## Finding the pressure that gives LaVO4 (I4_1/amd) a desired mean nearest-neighbour distance

At which pressure does the mean nearest-neighbour distance of LaVO4 (I4_1/amd) come to 1.8263 Å, within 0.0008 Å? We settle this by calculations with HSE06 in VASP. Calculations are available only at the following settings: 0, 1.5, 3 and 4.5 GPa.

The search opens with a run at 0 GPa, which gives 1.8320 Å. With the result too high, we can rely on a simple physical fact: pressure usually brings the atoms closer together. The setting that this suggests next is 3 GPa, and it gives 1.8216 Å.

Drawing a straight line through the two most recent results, the target lies at roughly 1.6 GPa. At the nearest setting, 1.5 GPa, the result is 1.8267 Å. Since this agrees with 1.8263 Å within the tolerance, the search is complete after three runs.